# The biaxial strain in the (0001) plane at which Ag (hcp) reaches a chosen minimum optical phonon frequency

The task is to find the biaxial strain in the (0001) plane at which the minimum optical phonon frequency of Ag (hcp) reaches 76.41 cm⁻¹, within 0.50 cm⁻¹. We answer it with PBEsol calculations in VASP. Here the available settings are -1.5, 0, +1.5 and +3 %, and results exist for no others.

The search opens with a run at 0 %, which gives 72.78 cm⁻¹. The value is below the target, but one run alone does not show the direction, so we try −1.5 % next and obtain 69.16 cm⁻¹. Drawing a straight line through the last two results, we expect the target near +1.5 %. We therefore run at +1.5 %, the closest available setting, and obtain 76.39 cm⁻¹. That is close enough to the target, and the search is complete after three runs.